Which of 11 point defects in crystals that contain aluminium has a maximum gap near the Fermi level of 1.396 eV, within 0.070 eV? We calculated the maximum gap near the Fermi level with PBEsol in VASP, one candidate at a time. Earlier calculations give the change in volume per atom of every candidate. These values are listed below.

| candidate | crystal structure | defect | change in volume (%) |
|---|---|---|---|
| LiAlO2 | P4_12_12 | Na-doped, cell of 32 atoms | 2.8 |
| AlInAsP | Pmn2_1 | 12.5% Sn | 0.6 |
| GaAlP2 | P-4m2 | As-doped, cell of 32 atoms | 0.7 |
| Al4GaSb3P2 | R3m | As-doped, cell of 30 atoms | 0.7 |
| AlBN2 | Pm | O-doped, cell of 32 atoms | 2.8 |
| Al4SbAs2P | Pmm2 | Se-doped, cell of 32 atoms | 0.5 |
| GaAl3As4 | R3m | 8.33% Si | -0.2 |
| Sc3Al2N5 | R-3m | S-doped, cell of 40 atoms | 2.8 |
| AlIn3N4 | P3m1 | Ti-doped, cell of 32 atoms | -0.9 |
| AlGa2InO6 | R3 | Hg-doped, cell of 40 atoms | 0.7 |
| Al7InN8 | P3m1 | 12.5% C | 1.3 |

Earlier results for point defects in crystals that contain aluminium show that those with a larger change in volume per atom mostly have a larger maximum gap near the Fermi level. We used this to guide the choice. We began with O-doped AlBN2, which gives 1.561 eV. The value is too high. The next candidate, Al7InN8 with 12.5% C, has a smaller change in volume per atom of 1.3 % and gives 1.508 eV. To lower the result, we chose As-doped GaAlP2, whose change in volume per atom is smaller (0.7 %). This gives 1.405 eV. The result is within the tolerance, so the search ends with this crystal after three runs.